**Which biaxial strain in the (001) plane gives KLaTi2O6 (I-42m) the wanted minimum direct gap**

Runs with PBEsol in the unnamed code are used to locate the biaxial strain in the (001) plane at which the minimum direct gap of KLaTi2O6 (I-42m) equals 2.082 eV, within 0.020 eV. The calculations can be done at -1.5, 0, +1.5 and +3 % and at no other settings.

Run 1, at 0 %, gives 1.977 eV. With the value too low and only one run so far, the next run is at +3 %. It gives 1.778 eV. From a linear estimate through the last two points, the target lies at about −1.6 %. The nearest setting available is −1.5 %, which gives 2.095 eV. The target was 2.082 eV, and this result is within tolerance. Done.

Runs, in chronological order:

\begin{tabular}{lr}
\hline
strain (\%) & minimum direct gap (eV) \\
\hline
0 & 1.977 \\
3 & 1.778 \\
-1.5 & 2.095 \\
\hline
\end{tabular}